Finding a target volume per atom among crystals of space group R-3m

Our goal is a volume per atom of 9.855 Å³, within 0.600 Å³, and the candidates are 9 crystals of space group R-3m. Each is calculated separately with MACE-MPA-0 using MACE 0.3.16.

For each candidate, the mean atomic mass is known in advance, as shown in the following table.

| candidate | mean atomic mass (u) |
|---|---|
| RhRu | 102.0 |
| TaMoC2 | 75.2 |
| AgSnBi | 145.2 |
| TiWC2 | 63.9 |
| Cd2TeS | 96.1 |
| Hf2Al3Rh | 90.1 |
| Nb4VC5 | 48.3 |
| Al8C3N4 | 20.5 |
| Cs2CdSe2O6 | 57.5 |

Earlier results for crystals of space group R-3m show that those with a higher mean atomic mass mostly have a larger volume per atom as well. This trend guides the choice of which candidate to try next.

The first candidate is TaMoC2, and its volume per atom comes out as 10.883 Å³.

Since the value lies above the target, we turn to a crystal with a lower mean atomic mass, namely TiWC2 with 63.9 u, and obtain 10.160 Å³.

With that, the search is over, since this crystal matches the target within the tolerance after two runs.